The aim is a maximum zone-centre phonon frequency without LO shift of 640.12 cm⁻¹ (tolerance 1.00 cm⁻¹) for TiO2 (I4_1/amd), to be reached by varying the pressure. Calculations use PET-OMAD-S in UPET. The accessible settings are restricted to 0, 2.5, 5 and 7.5 GPa.

A first calculation at 2.5 GPa returns 622.35 cm⁻¹.

Too low, but a single point leaves the direction open, so a second run follows at 7.5 GPa. It yields 639.80 cm⁻¹. This value falls inside the tolerance, which concludes the search.